# Which biaxial strain in its plane gives InTe (single layer) the electron affinity we want

At what biaxial strain in its plane does the electron affinity of InTe (single layer) come to 4.12 eV, to within 0.01 eV? I looked for it with PBE, run in Quantum ESPRESSO. The settings available to me are 0, +0.5, +1 and +2 %, and nothing in between.

Starting at 0 %, I got 4.05 eV.

My first run sat at the very end of the available settings. Its value came out too low. So the search can only move in one direction. I ran +0.5 % next. The result is 4.12 eV.

That is within the tolerance, so the search stops here.